**Candidates among crystals that contain oxygen for a chosen band gap**

Among 12 crystals that contain oxygen, one with a band gap of 5.874 eV (tolerance 0.100 eV) is sought. The band gap is calculated candidate by candidate using PBE+D3(BJ) in SIESTA 5.4.2. Earlier calculations give the following volume per atom for the candidates:

\begin{tabular}{lrr}
\hline
candidate & structure & volume per atom (Å³) \\
\hline
Mg2Zn2Cd2S5O & Cm & 20.7 \\
Cs3CuO & P6\_3/mmc & 37.1 \\
ZnCdC2O6 & R-3 & 10.6 \\
Mg7ZnO8 & P2/m & 9.5 \\
MgSiO3 & R-3 & 8.9 \\
RbAsO2 & Pbcm & 19.6 \\
Li6IClO2 & P4/mmm & 12.5 \\
MgZnAl3GaO8 & R3m & 9.9 \\
NaNO3 & R-3c & 12.5 \\
CsAsO2 & Pbcm & 22.0 \\
Ba4Sb2O & I4/mmm & 35.4 \\
MgZn3O4 & P-43m & 12.0 \\
\hline
\end{tabular}

Candidates are picked using a trend seen in earlier results for crystals that contain oxygen, where a larger volume per atom mostly goes with a smaller band gap.

The first calculation, for Li6IClO2, gives a band gap of 4.427 eV. This is too low, so a crystal with a smaller volume per atom is tried next: Mg7ZnO8, whose volume per atom is 9.5 Å³. It gives 3.770 eV. Contrary to the rule of thumb, Mg7ZnO8 takes the value further from the target. Evidently the volume per atom is not the only factor. As the result is too low, the search moves to a smaller volume per atom, choosing MgSiO3 (8.9 Å³). This gives 5.860 eV. This is the crystal being sought, so the search ends here.